Calculations with PBEsol in the unnamed plane-wave code were used to find the biaxial strain in the (001) plane that brings the strain normal to the plane of Ni2PdIrSi2Ge2 (Pm) to 1.6 % within 0.2 %. Calculations are available only at -1.5, -0.75, +0.75 and +1.5 %.

A first run was made at -0.75 %. It gives 0.8 %.

It is known that a crystal that is stretched in a plane usually gets thinner across it. As the value so far is too low, the next run used -1.5 % and yielded 1.6 %. This is within the tolerance, and the search ends after two runs.